Problem: which of 12 crystals that contain oxygen has a maximum zone-centre phonon frequency without LO shift of 740.55 cm⁻¹, to within 10.00 cm⁻¹? We calculate the maximum zone-centre phonon frequency without LO shift with PBEsol in the unnamed plane-wave code, one candidate at a time. Earlier calculations give the mean nearest-neighbour distance of each candidate, as listed in the table below.

\begin{tabular}{lr}
\hline
candidate & mean nearest-neighbour distance (Å) \\
\hline
HfTiSn2O6 (Pmm2) & 1.997 \\
NbPbO3 (cubic perovskite) & 2.187 \\
TiMoPb2O6 (I4/m) & 2.124 \\
TiSi2O6 (C2) & 1.645 \\
Ba3Hf2PbO9 (P4/mmm) & 2.256 \\
BaCaHf2O6 (Amm2) & 2.142 \\
BaTi2SnO6 (P4/mmm) & 2.121 \\
GeSn3O8 (Pmmm) & 1.996 \\
CrPb2O5 (C2/m) & 1.891 \\
BaZr2PbO6 (Fm-3m) & 2.253 \\
Si2N2O (Cmc2\_1) & 1.669 \\
La2ScAlO6 (P2\_1/c) & 2.028 \\
\hline
\end{tabular}

Previous results for crystals that contain oxygen indicate that the maximum zone-centre phonon frequency without LO shift is mostly lower when the mean nearest-neighbour distance is larger. That helps us choose among the candidates.

Starting with CrPb2O5, we find a maximum zone-centre phonon frequency without LO shift of 891.46 cm⁻¹. The value exceeds the target, so BaTi2SnO6, with a larger mean nearest-neighbour distance of 2.121 Å, comes next and gives 699.33 cm⁻¹. A linear estimate from the last two points suggests a mean nearest-neighbour distance near 2.072 Å. The closest remaining candidate is La2ScAlO6, at 2.028 Å, which gives 704.36 cm⁻¹. As the value falls short of the target, the next candidate is chosen with a smaller mean nearest-neighbour distance. This is GeSn3O8 (1.996 Å), which yields 792.06 cm⁻¹. That is too high, so the next candidate has a larger mean nearest-neighbour distance: HfTiSn2O6, with 1.997 Å. It gives 747.54 cm⁻¹. With 747.54 cm⁻¹, HfTiSn2O6 is close enough to 740.55 cm⁻¹. The search took five runs.